## Search among crystals that contain tellurium by band gap

Among 9 crystals that contain tellurium, a crystal with a band gap of 0.77 eV within 0.01 eV is sought. The band gap is calculated for one candidate at a time, with LAK in VASP 6.6.1. Structural relaxation had been carried out separately, with HSE06, prior to these calculations. The table below lists the known mean atomic mass of each candidate.

| candidate | mean atomic mass (u) |
|---|---|
| BeHg2PbTe4 (R3m) | 140.97 |
| Lu2SnTe (I-42d) | 149.06 |
| Lu4GeSnTe2 (I-4) | 143.30 |
| MgHg2PbTe4 (R3m) | 142.89 |
| Cd4HgTe4Se (R3m) | 123.96 |
| SnPb4TeSe4 (R3m) | 139.10 |
| ZnHg2PbTe4 (R3m) | 148.02 |
| CdCu2SiTe4 (Ama2) | 97.25 |
| Cd4TeSeS2 (Cm) | 90.04 |

The choice is guided by earlier results for crystals that contain tellurium, in which a higher mean atomic mass mostly came with a smaller band gap. A value of 0.48 eV is calculated for the first candidate, ZnHg2PbTe4. As the last value lies below the target, Cd4HgTe4Se, with a lower mean atomic mass of 123.96 u, follows. It yields 0.49 eV. With the result too low, CdCu2SiTe4 is calculated next, as its mean atomic mass of 97.25 u is lower. The value obtained is 0.77 eV. This crystal is therefore the one sought, and the search ends after three runs.